The question to be answered is which of 14 crystals that contain manganese has a net spin moment per atom of 1.129 μB, within 0.050 μB. The net spin moment per atom is calculated for one candidate at a time with PBEsol in GPAW 26.7.0. Earlier calculations provide the density of states near the Fermi level for every candidate, as given in the following table.

| candidate | DOS within 0.2 eV of the Fermi level (states/eV per atom) |
|---|---|
| Mn3Si (Cu3Au type) | 1.02 |
| MnFe2NiGe2 (P3m1) | 0.87 |
| MnInFeCo (F-43m) | 1.26 |
| Mn3In2Ru3C2 (P-4m2) | 0.65 |
| TiMnSi2 (P2_1) | 0.65 |
| Mn2Fe5Ni (Amm2) | 1.59 |
| MnNiAs (Pmm2) | 0.53 |
| MnFeNi6 (Pmm2) | 1.03 |
| NbMn2FeO6 (R3) | 0.42 |
| Mn2BiAs (P-6m2) | 0.54 |
| ScMnC2 (R-3m) | 0.49 |
| MnNi2Pt (Cmmm) | 0.93 |
| MnO2 (P4_2/mnm) | 0.23 |
| MnHg2Pb2 (Fmmm) | 0.62 |

Earlier results for crystals that contain manganese show that those with a higher density of states near the Fermi level mostly have a larger net spin moment per atom. This is used to guide the choice of the next candidate.

A first calculation is made for MnNiAs, giving 0.715 μB. The value lies below the target. A candidate with a higher density of states near the Fermi level is therefore needed, and MnFe2NiGe2, with 0.87 states/eV per atom, is calculated, giving 0.924 μB. From a linear estimate based on the last two results, the target should be met at a density of states near the Fermi level near 1.20 states/eV per atom. The closest candidate left is MnInFeCo, with 1.26 states/eV per atom, for which 1.352 μB is obtained. The linear estimate from the last two results is a density of states near the Fermi level of about 1.06 states/eV per atom. Since MnFeNi6, at 1.03 states/eV per atom, is the closest candidate remaining, it is calculated next, giving 1.140 μB. The search is concluded here, as this crystal gives the required value.